## A search among crystals that contain lead for a chosen volume per atom

Which of 9 crystals that contain lead has a volume per atom of 18.69 Å³, within 0.50 Å³? The volume per atom is calculated for one candidate at a time, with PW91 in SIESTA 5.4.2.

Each candidate comes with a known mean atomic mass:

| candidate | structure | mean atomic mass (u) |
|---|---|---|
| BaAl2PbO6 | P4/mmm | 49.4 |
| Ba3PbS2O10 | Cm | 52.7 |
| YTaPb2O6 | Amm2 | 78.0 |
| Ba2GePbF12 | C2/m | 48.9 |
| Mg2Pb | antifluorite | 85.3 |
| Sc3PbC | Pm-3m | 70.8 |
| Cs3CdPb2F9 | P-3m1 | 73.1 |
| Sr2TiPbO6 | P4/mmm | 52.6 |
| SiSn6Pb5 | P1 | 148.0 |

Among crystals that contain lead, a higher mean atomic mass mostly goes with a larger volume per atom. Earlier results show this. We use it to pick the next candidate. For Mg2Pb, the first candidate, the calculation gives 27.69 Å³. The value is above the target. Next is Sr2TiPbO6, with a lower mean atomic mass of 52.6 u. It gives 14.15 Å³. Next comes a linear estimate: a mean atomic mass of about 63.6 u. That points to Sc3PbC, whose mean atomic mass is 70.8 u. It gives 18.99 Å³. That is close enough to 18.69 Å³. The search ends after three runs.